# Selecting from crystals that contain ruthenium a crystal with a chosen density of states near the Fermi level

We now seek, among 12 crystals that contain ruthenium, a crystal with a density of states near the Fermi level of 1.00 states/eV per atom, allowing 0.04 states/eV per atom. The density of states near the Fermi level is obtained with PBEsol in VASP 6.6.1 for one candidate after another.

Earlier calculations give the mean nearest-neighbour distance of every candidate. These values are collected in the following table.

| candidate | structure | mean nearest-neighbour distance (Å) |
|---|---|---|
| RuSiS4 | Cmmm | 2.286 |
| Ba2TiRuO6 | Pmm2 | 2.141 |
| Co7Ru | P4/mmm | 2.447 |
| TaCo5CuRu | Pmm2 | 2.492 |
| Ca2RuPbO6 | P4/mmm | 2.131 |
| NiRuSiGe | P2_1 | 2.398 |
| Ti3AlRu2 | P4/mmm | 2.639 |
| AlRuBi2O6 | Fm-3m | 2.052 |
| Ru5Mo | P-6m2 | 2.644 |
| Ta4Ru2N3 | C2/m | 2.100 |
| TaCo2Ru | P4/mmm | 2.603 |
| YIn2Ru3 | P6/mmm | 2.766 |

Within crystals that contain ruthenium, earlier results show a larger mean nearest-neighbour distance mostly paired with a higher density of states near the Fermi level, and this is what guides the choice here.

The search starts with Ca2RuPbO6. Its density of states near the Fermi level is 0.33 states/eV per atom.

To bring the value up, we move to a larger mean nearest-neighbour distance and take TaCo2Ru, at 2.603 Å. The calculation gives 1.02 states/eV per atom.

This crystal satisfies the search, which ends here after two runs.